Searching films that contain antimony for a specified ionisation energy

This search looks for a crystal with an ionisation energy of 5.4 eV, within 0.1 eV, among 8 films that contain antimony. Each candidate is calculated separately with HSE06@PBE as implemented in GPAW. The crystal structures had been relaxed beforehand with PBEsol.

Values of band gap for the candidates, as obtained in earlier calculations, are collected below.

```json
[
  {"candidate": "Al2In3SbP4(010)", "crystal structure": "Cm", "film": "4.1 Å", "band gap (eV)": 2.29},
  {"candidate": "In2SbAs(110)", "crystal structure": "–", "film": "9 Å, As at the surface", "band gap (eV)": 1.08},
  {"candidate": "LaSbO4(010)", "crystal structure": "Pbcn", "film": "19.4 Å", "band gap (eV)": 4.42},
  {"candidate": "ZnSnSb2(110)", "crystal structure": "–", "film": "9 Å, Sb at the surface", "band gap (eV)": 0.46},
  {"candidate": "AlGa2Sb3(110)", "crystal structure": "C222_1", "film": "5.8 Å", "band gap (eV)": 0.64},
  {"candidate": "Si4SbN3O2(110)", "crystal structure": "–", "film": "9 Å, Sb at the surface", "band gap (eV)": 1.20},
  {"candidate": "Ir2SbAsS2(001)", "crystal structure": "P2_1", "film": "5.9 Å", "band gap (eV)": 0.98},
  {"candidate": "Rb3Sb(0001)", "crystal structure": "P6_3/mmc", "film": "11.1 Å", "band gap (eV)": 0.75}
]
```

Earlier results show that for films that contain antimony the ionisation energy is mostly higher when the band gap is larger. The choice of candidates follows this trend.

Starting with In2SbAs(110), the calculated ionisation energy is 5.0 eV. This is below the target, so a crystal with a larger band gap is taken next: Si4SbN3O2(110), with a band gap of 1.20 eV. It gives 5.3 eV. The result agrees with the target of 5.4 eV within the tolerance, and this crystal is therefore the one that was sought.